Which of 8 crystals of space group C2 has a minimum optical phonon frequency of 52.4 cm⁻¹, within 2.0 cm⁻¹, is determined by calculating the minimum optical phonon frequency of one candidate at a time with PET-OMAD-S+D3(BJ) in UPET.

Earlier calculations give the following values of volume per atom for the candidates.

```
candidate,volume per atom (Å³)
In2Cu2SeS3,20.9
Al2In4B2Sb3As5,23.9
Zr3Si3N8,11.5
Hf3Si3N8,11.3
Ga2Cu2SeS3,18.4
Al2Cu2SeS3,18.2
Zn2Cd2Te3Se,28.3
Al3InAs2N2,16.2
```

The selection relies on a trend seen in earlier results for crystals of space group C2: a larger volume per atom mostly accompanies a lower minimum optical phonon frequency.

The search begins with Al3InAs2N2, which gives 98.0 cm⁻¹. With the value too high, the next choice is Al2In4B2Sb3As5, whose volume per atom of 23.9 Å³ is larger. The calculation gives 39.8 cm⁻¹. From the last two results, a linear estimate locates the target at a volume per atom of about 22.2 Å³. In2Cu2SeS3, at 20.9 Å³, is the closest candidate left and gives 57.5 cm⁻¹. With a target of 52.4 cm⁻¹, the search yields no match after three runs. The results and the guiding rule indicate a volume per atom between 20.9 Å³ and 23.9 Å³ for the wanted crystal, but the untried candidates all lie outside this interval. The result nearest to it was that of In2Cu2SeS3, 57.5 cm⁻¹.